# Finding the biaxial strain in the (0001) plane that gives Zr2HfTaN4 (P3m1) the wanted volume per atom

In this exercise, the biaxial strain in the (0001) plane is varied until the volume per atom of Zr2HfTaN4 (P3m1) lies within 0.010 Å³ of 11.380 Å³. The volume per atom is calculated with PBE in VASP. For this exercise, the available settings are limited to -1.5, -1, -0.5 and 0 %.

A first calculation at 0 % yields 11.632 Å³.

So far the result is too high, and it is known that stretching a crystal usually gives it more volume. The search therefore continues with -0.5 % and obtains 11.548 Å³.

From a linear estimate based on the last two runs, the target lies near -1.50 %. The closest setting we can use is -1.5 %, giving 11.382 Å³.

The target of 11.380 Å³ is now met within the tolerance, and the search is complete.